We set out to find which pressure gives LuTaO4 (P-4m2) a maximum zone-centre phonon frequency without LO shift of 698 cm⁻¹, within 2 cm⁻¹, by calculating with PBEsol in VASP. The choice is limited, as the calculations can be carried out only at 0, 3, 6 and 12 GPa.

At 0 GPa, the starting point, the result is 672 cm⁻¹. The search began at an extreme setting, and the result came out too low. That leaves settings on one side only. Trying 6 GPa next gives 697 cm⁻¹. This falls within the tolerance of the target, and the search ends after two runs.